## Finding the biaxial strain in the (111) plane that gives Ni (fcc) a target volume per atom

At which biaxial strain in the (111) plane does the volume per atom of Ni (fcc) reach 10.23 Å³, within 0.01 Å³? Calculations with PBEsol in Quantum ESPRESSO 7.5 answer this. Only the settings -1.5, -1, -0.5 and 0 % are available for runs.

Run 1 at 0 %: 10.38 Å³. The current value is too high. Since stretching a crystal usually gives it more volume, the next run uses -1 %, which gives 10.23 Å³. This meets the target 10.23 Å³ within the tolerance. The search ends here, after two runs.